### Locating a prescribed minimum direct gap within crystals that contain phosphorus

Which of 13 crystals that contain phosphorus has a minimum direct gap of 0.8 eV, within 0.1 eV? The minimum direct gap is calculated with LDA in Quantum ESPRESSO, one candidate at a time. The geometries had been relaxed with r2SCAN before the present calculations.

For each candidate, the mean atomic mass is known in advance. The table lists it.

| candidate | structure | mean atomic mass (u) |
|---|---|---|
| AlSiP | R3m | 29 |
| AlP | zinc blende | 29 |
| Al4AsP3 | Pm | 34 |
| Al3As2P | Imm2 | 44 |
| Ga4AsP3 | Pm | 56 |
| Al2GaInP4 | R3m | 45 |
| B3AsP2 | Cmc2_1 | 28 |
| B5As2P3 | R3m | 30 |
| AlBP2 | R3m | 25 |
| Al5As4P | Imm2 | 47 |
| GaInBP3 | Imm2 | 48 |
| GaIn3P4 | Pmm2 | 67 |
| AlGa5As2P4 | P3m1 | 54 |

The choice of the next candidate follows a trend from earlier results for crystals that contain phosphorus: where the mean atomic mass is higher, the minimum direct gap is mostly smaller. The first candidate is AlSiP. Its minimum direct gap comes out as 1.7 eV. Too high. A crystal with a higher mean atomic mass is chosen, Al2GaInP4 (45 u), and gives 1.1 eV. By a linear estimate, the target corresponds to a mean atomic mass of about 53 u. Among the remaining crystals, AlGa5As2P4 at 54 u is closest. It gives 0.8 eV. The crystal meets the criterion, so no further candidate is needed. Total: three runs.